Finding the pressure that gives BaS (rock salt) the wanted band gap

At which pressure does the band gap of BaS (rock salt) reach 3.215 eV, within 0.010 eV? I ran G0W0@PBEsol calculations in VASP to find out. All structures come from an earlier relaxation with PBEsol. The runs are limited to the following settings: 0, 2, 4 and 6 GPa.

The first calculation, at 0 GPa, gives 3.400 eV.

First run: an extreme setting, and the value is too high. There is nothing further out in that direction, so the search moves the other way. 2 GPa gives 3.303 eV.

Drawing a straight line through the last two results puts the target near 3.8 GPa. I ran the nearest setting, 4 GPa, and got 3.209 eV.

Close enough to the target of 3.215 eV. Done after three runs.

A summary of each run follows, listed in the order it was done.

\begin{tabular}{lr}
\hline
pressure (GPa) & band gap (eV) \\
\hline
0 & 3.400 \\
2 & 3.303 \\
4 & 3.209 \\
\hline
\end{tabular}